**Picking a crystal by its substitution energy among gallium-doped crystals**

The goal: among 14 gallium-doped crystals, find a substitution energy of 0.48 eV. Within 0.10 eV is fine. The substitution energy comes from PBE, run in VASP, candidate by candidate.

Each candidate has a known distance to the site's neighbours from earlier calculations. They are listed below.

```
candidate  crystal structure                      defect  mean distance to neighbours (Å)
Ta2Si                 I4/mcm  Ga-doped, cell of 24 atoms                             2.65
SiGeO4               P-42_1m  Ga-doped, cell of 24 atoms                             1.96
TiZn2O4               P4_122  Ga-doped, cell of 28 atoms                             1.91
Ti6Sn2B                P-62m  Ga-doped, cell of 27 atoms                             2.79
SrAl2Si2               P-3m1  Ga-doped, cell of 30 atoms                             2.56
FeCoNi                  I4mm  Ga-doped, cell of 27 atoms                             2.55
CaZn2Sb2               P-3m1  Ga-doped, cell of 30 atoms                             2.78
In2PN                   P3m1  Ga-doped, cell of 36 atoms                             2.21
TiSi2O6                 C222  Ga-doped, cell of 36 atoms                             1.83
LaSc2AlO6                 R3  Ga-doped, cell of 40 atoms                             2.07
GeSn2Te2S               P3m1  Ga-doped, cell of 24 atoms                             2.99
PdSi                   P2_13  Ga-doped, cell of 32 atoms                             2.83
WSiC2                   P3m1  Ga-doped, cell of 32 atoms                             2.04
ZnCd2Te3                P3m1  Ga-doped, cell of 24 atoms                             2.85
```

Earlier results for gallium-doped crystals show a pattern. Those with a larger distance to the site's neighbours mostly have a lower substitution energy. We use that to pick the next candidate.

1. The first run is Ga-doped Ti6Sn2B, and it gives 0.08 eV.
2. The value is too low, so we move to a smaller distance to the site's neighbours. We take Ga-doped Ta2Si (2.65 Å) and get 1.00 eV.
3. The straight line through the last two results hits the target near 2.73 Å in distance to the site's neighbours. Of the crystals left, Ga-doped CaZn2Sb2 is nearest, with 2.78 Å. It comes out at 0.51 eV.

That is close enough to 0.48 eV. We are done after three runs.